The task is to find, among 12 crystals with the cubic perovskite structure, a crystal with a lattice parameter a of 3.890 Å, within 0.080 Å. Candidates are calculated one after another with PBEsol in Quantum ESPRESSO 7.5. The table below lists the candidates together with their mean atomic mass, which is already known.

| candidate | mean atomic mass (u) |
|---|---|
| RbBiO3 | 68.49 |
| VPbO3 | 61.23 |
| TiGaO3 | 33.12 |
| RbPbBr3 | 106.48 |
| BaSiO3 | 42.68 |
| SrSnO3 | 50.87 |
| RbHgBr3 | 105.15 |
| KPbBr3 | 97.20 |
| CsPbBr3 | 115.96 |
| RbVF3 | 38.68 |
| YFeS3 | 48.19 |
| SrHfS3 | 72.46 |

Earlier results for crystals with the cubic perovskite structure show that those with a higher mean atomic mass mostly have a larger lattice parameter a. This guides the choice of the next candidate.

The calculation for KPbBr3, the first candidate, yields 5.860 Å. Too high. We move to a lower mean atomic mass and take TiGaO3, whose mean atomic mass is 33.12 u. The result is 3.828 Å. With this value the target of 3.890 Å is met within the tolerance, and this crystal is taken as the one sought.